The pressure is sought at which the lattice parameter a of AlCuPt (I4mm) comes to 3.092 Å (tolerance 0.003 Å). Method: PET-OMat-S in UPET 0.3.1. The available settings are 0, 3, 6 and 9 GPa, and no others.

First, at 0 GPa, the result is 3.116 Å.
The value is too high. Since pressure usually shortens the lattice parameters, the next setting is 6 GPa, which gives 3.071 Å.
Drawing a straight line through the last two results gives roughly 3.2 GPa. The closest setting, 3 GPa, yields 3.093 Å.
This lies within the tolerance. Done after three runs.